Runs with PET-OMAD-S in UPET 0.3.1 determine at which share of Pb replaced by Sn the mean nearest-neighbour distance of LaPb3 (Cu3Au type) equals 3.38 Å, within 0.01 Å. Our setup supports runs at 0, 33.3, 66.7 and 100 % only.

A first run at 100 % returns 3.35 Å.

The first run uses a setting at the end of the available range and gives a value that is too low. Only settings on one side remain, so the next run uses 33.3 %, which gives 3.42 Å.

A linear estimate from the last two runs puts the target near 71 %. We run at 66.7 %, the closest available setting, and obtain 3.38 Å.

The result matches the target of 3.38 Å within the tolerance, and the search stops after three runs.